Search among crystals of space group P-3m1 that contain selenium for a target density of states near the Fermi level

Among 8 crystals of space group P-3m1 that contain selenium, which one has a density of states near the Fermi level of 0.380 states/eV per atom, within 0.006 states/eV per atom? PBE calculations in CP2K 2026.2 are run for one candidate at a time. The crystal structures come from an earlier relaxation with PBEsol. Known mean atomic mass for each candidate:

```
candidate,mean atomic mass (u)
Ba2HfTiSe6,97.48
PtTeSe,133.88
MgHfCu2Se4,80.72
MgHfAg2Se4,91.80
MgHfHg2Se4,114.98
CrNiSe2,67.16
LiTiSe2,53.19
MgHfIn2Se4,93.54
```

For crystals of space group P-3m1 that contain selenium, earlier results indicate that the density of states near the Fermi level is mostly lower where the mean atomic mass is higher. The search uses this to decide which candidate to try.

Starting with MgHfHg2Se4 gives a density of states near the Fermi level of 0.459 states/eV per atom.

Too high, so the search moves to a higher mean atomic mass. PtTeSe has 133.88 u and gives 0.383 states/eV per atom.

This is the crystal searched for. The search ends.